Share of Cl replaced by Br required for a target formation energy in ZrHfCl8 (P2)

The aim is to find the share of Cl replaced by Br at which ZrHfCl8 (P2) has a formation energy of -1.826 eV/atom, to within 0.010 eV/atom. Calculations were performed with PBE+D3(BJ) using VASP. Results exist for the settings 0, 37.5, 50, 87.5 and 100 % only. Intermediate settings were not computed.

The run at 87.5 %, the first of the series, gives -1.676 eV/atom.

This is above the target. Since one run does not show which direction to take, a second run is made at 37.5 %, giving -1.821 eV/atom. The search therefore ends, having required two runs in total.